## The band gap across crystals of space group P3m1 and the choice of a candidate

Which of 15 crystals of space group P3m1 has a band gap of 1.13 eV, to within 0.10 eV? To answer this, the band gap is calculated candidate by candidate with LDA (VWN), using FLEUR. As a preliminary step, the crystal structures had been relaxed with PBEsol, and these structures were then used unchanged.

The table below gives the known mean atomic mass of all candidates.

```
candidate    mean atomic mass (u)
Al3GaSb2As2                    68
HfTiCN                         63
HfSiC2                         58
YScN2                          40
AlNiCu                         50
LaYO3                          55
Al2GaN3                        28
Zn6SeS5                        53
Al2CS                          25
Co2Pt2SiGe                    101
Li2ICl                         44
SiGe                           50
Zn2HgS3                        71
ZnCdTe2                       108
Ta3CrMo2N6                     73
```

Among crystals of space group P3m1, a higher mean atomic mass has in earlier results mostly gone together with a smaller band gap. The search uses this to decide which candidate to try.

As the first candidate we take Al2GaN3. Its band gap comes out at 3.03 eV. Because the last result is too high, we move to HfSiC2, whose mean atomic mass of 58 u is higher. The calculation yields 1.16 eV. That agrees with the target of 1.13 eV closely enough, so this is the crystal in question, and the search stops.